At which share of Nb replaced by Ta does Nb3W3C5 (Cm) have a transverse speed of sound of 3.18 km/s, within 0.02 km/s? This is determined with PET-MAD-S 1.6 calculations in UPET. The available settings are limited to 0, 33.3, 66.7 and 100 %. No other values can be run.

The first run, at 33.3 %, gives 3.26 km/s.
Above target, direction unknown. Next run at 0 %: 3.43 km/s.
Moving to the other side, a run at 66.7 % yields 3.19 km/s.
The target is met within the tolerance, which ends the search.